The biaxial strain in the (100) plane at which the volume per atom of W3MoSi6Ge2 (C2/m) reaches 13.881 Å³, within 0.030 Å³, is sought. It is determined by calculations with PET-OMat-S in UPET 0.3.1. The available settings are restricted to -3, -2, -1 and 0 %.

The first run, at 0 %, gives 14.072 Å³.

Because stretching a crystal usually gives it more volume, a value that is too high indicates on which side the search should continue. Accordingly, −1 % is tried next, and 13.863 Å³ is obtained.

The result agrees with the target, 13.881 Å³, to within the tolerance. The search is therefore stopped.

From interpolation between the runs, about −0.91 % is estimated for exactly 13.881 Å³.